Search among crystals that contain ruthenium for a specified density of states near the Fermi level

Among 12 crystals that contain ruthenium, the one with a density of states near the Fermi level of 0.54 states/eV per atom, within 0.04 states/eV per atom, was sought. The density of states near the Fermi level was calculated for one candidate at a time at the RPBE level with VASP. The structures used here were obtained from a preceding relaxation with PBE. The following table gives the known mean atomic mass for each candidate.

```
candidate,structure,mean atomic mass (u)
Cu3Ru,R-3m,73
TaRu2,cubic Laves,128
Ru2W,cubic Laves,129
Ni3RuSi4,Pm,49
BaSrRu2O6,I-42m,52
Ag2Ir3Ru5,Cmmm,130
NbVRu2N4,Cm,50
NiRu,P4/mmm,80
Ag2Pt3Ru5,Cmmm,131
NaLaRu2O6,I-42m,46
AlRu,CsCl type,64
GaRu3,P6_3/mmc,93
```

Earlier results for crystals that contain ruthenium show that those with a higher mean atomic mass mostly have a higher density of states near the Fermi level. This trend was used to guide the choice of candidates. Initially, GaRu3 was calculated, and its density of states near the Fermi level was found to be 1.35 states/eV per atom. A crystal with a lower mean atomic mass was required, since the result was too high. For NaLaRu2O6, with 46 u, the calculation yielded 0.52 states/eV per atom. With this value, the crystal sought was found, and no further candidates were examined.